Choice of biaxial strain in its plane to reach a specified mean nearest-neighbour distance for VAlSe4 (single layer)

The question addressed here is which biaxial strain in its plane gives VAlSe4 (single layer) a mean nearest-neighbour distance of 2.4797 Å, to within 0.0006 Å. Runs are carried out with PBEsol in ABINIT 10.8.3. Only the settings -0.75, 0, +0.75 and +1.5 % are available for these runs.

Starting at 0 % yields 2.4758 Å. The value so far is too low. Since stretching a crystal usually moves its atoms apart, the next setting lies on the side this indicates, and +0.75 % gives 2.4801 Å. That lies within tolerance of the target of 2.4797 Å, and the search stops after two runs. By interpolation between the calculated points, the value would equal 2.4797 Å at roughly +0.680 %.